Among 12 films that contain indium, we look for one whose surface energy equals 0.843 J/m² within 0.050 J/m². VASP 6.6.1 calculates the surface energy at the PBEsol level for one candidate at a time.

The following table gives the mean nearest-neighbour distance of the candidates, taken from earlier calculations.

| candidate | crystal structure | film | mean nearest-neighbour distance (Å) |
|---|---|---|---|
| In2TeSe(11-20) | R-3m | 8.5 Å | 2.8489 |
| AlIn2Cu3O6(100) | C2/m | 14.1 Å | 1.8696 |
| LiInO2(11-20) | R-3m | 9.5 Å | 2.0489 |
| AlIn2P3(010) | Cc | 7.0 Å | 2.4013 |
| Ga3In2As5(11-20) | R3m | 8.2 Å | 2.4916 |
| Ga2InP3(010) | Imm2 | 17.7 Å | 2.3724 |
| Ga2In2As3P(010) | Cm | 6.2 Å | 2.4572 |
| In5Sn(010) | C2/m | 5.1 Å | 3.0160 |
| InCuSe2(11-20) | R3m | 6.1 Å | 2.4128 |
| InN(110) | zinc blende | 14.1 Å | 2.1301 |
| NaInTeSe(100) | C2/m | 4.0 Å | 2.7882 |
| InI(010) | Cmcm | 18.7 Å | 3.1974 |

The choice draws on earlier results for films that contain indium: where the mean nearest-neighbour distance is larger, the surface energy is mostly lower. The first candidate is AlIn2Cu3O6(100), with a surface energy of 1.787 J/m². The result exceeds the target. We move to a larger mean nearest-neighbour distance and take Ga3In2As5(11-20) (2.4916 Å), which yields 0.559 J/m². The straight line through the two latest results hits the target near a mean nearest-neighbour distance of 2.3477 Å. Ga2InP3(010), at 2.3724 Å, is the nearest remaining choice and returns 0.832 J/m². This crystal meets the target of 0.843 J/m², so the search ends after three runs.